The task is to find the biaxial strain in the (001) plane at which CuGe2N3 (Cmc2_1) has a density of 6.232 g/cm³, within 0.010 g/cm³. Each trial is a PBE calculation in Quantum ESPRESSO 7.5. Only the settings -2.4, -1.6, -0.8 and 0 % can be computed. Intermediate values are not available.

Starting at 0 %, the result is 6.010 g/cm³. As the current value is too low and stretching a crystal usually lowers its density, the search moves to −1.6 %. This gives 6.152 g/cm³. The straight line through the last pair of points crosses the target at about −2.50 %, so the next run is at −2.4 %, the nearest setting. It yields 6.226 g/cm³. That result is close enough to the target of 6.232 g/cm³, and the search ends after three runs.